Target: a mean nearest-neighbour distance of 3.0295 Å, within 0.0600 Å, among 13 crystals that contain sodium. Candidates are computed one by one using PBE in VASP.

Known values of the mean atomic mass for the candidates:

| candidate | mean atomic mass (u) |
|---|---|
| Na4Br3F (Pm-3m) | 43.83 |
| Rb2NaBiCl6 (P4/mmm) | 61.56 |
| Na4AsBr (I4/mmm) | 41.13 |
| Na4BrCl3 (Pm-3m) | 34.78 |
| Na2LiN3O6 (Imm2) | 15.91 |
| NaAu5 (P6/mmm) | 167.97 |
| Na2Al2SiSb (P4mm) | 41.63 |
| NaPd2 (P6_3/mmc) | 78.61 |
| NaLiNb2O6 (R32) | 31.17 |
| Na6BiAs (P-6m2) | 52.73 |
| Na6TeSCl2 (C2) | 36.85 |
| NaBe2BO3F2 (R32) | 15.31 |
| K3NaTe2 (P-4m2) | 65.91 |

Earlier results show that, for crystals that contain sodium, the mean nearest-neighbour distance is mostly larger when the mean atomic mass is higher. This guides which candidate comes next.

The first candidate is Na6TeSCl2, with a mean nearest-neighbour distance of 2.7364 Å.

Since the value is too low, we pick Na6BiAs with its higher mean atomic mass (52.73 u) and obtain 3.0321 Å.

The target, 3.0295 Å, is met within tolerance, so the search ends with this crystal after two runs.